Goal: the biaxial strain in the (11-20) plane at which the mean nearest-neighbour distance of Nb2InC (P6_3/mmc) reaches 2.391 Å, within 0.001 Å. Calculations with PBEsol in GPAW answer this. The available settings are limited to -0.75, 0, +0.75 and +1.5 %.

We start at -0.75 % and obtain 2.367 Å.

It is known that stretching a crystal usually moves its atoms apart. With the value too low, the next setting is +0.75 %, and it gives 2.386 Å.

The step helped but fell short, so we go further, to +1.5 %, which gives 2.391 Å.

This is within tolerance of the target, so the search ends.